Finding the biaxial strain in the (0001) plane that gives Pt (hcp) a chosen volume per atom

The aim is to find the biaxial strain in the (0001) plane at which Pt (hcp) has a volume per atom of 15.50 Å³, to within 0.02 Å³. Each trial setting is calculated with PBEsol using SIESTA. Runs are available at 0, +1.5, +3 and +4.5 % and at no other settings.

The first run, at +4.5 %, gives 15.57 Å³. The value obtained so far is too high. Since stretching a crystal usually gives it more volume, the next run uses +1.5 %, which gives 15.35 Å³. The linear estimate from the last two runs is about +3.5 %. The nearest setting we can use is +3 %, and it gives 15.49 Å³. This is within the tolerance, so the search is complete.